The question here is which biaxial strain in the (001) plane gives InAlN2 (Pmn2_1) a density of 5.614 g/cm³, within 0.020 g/cm³. We calculate the density with PBE, using VASP 6.6.1. Our runs are limited to the settings -3, -1.5, 0, +1.5 and +3 %.

At 0 %, our first run yields 5.391 g/cm³. So far the result is too low. We know that stretching a crystal usually lowers its density. This points to -3 %, which yields 5.614 g/cm³. The search stops here, with two runs in total, because this value matches 5.614 g/cm³ closely enough.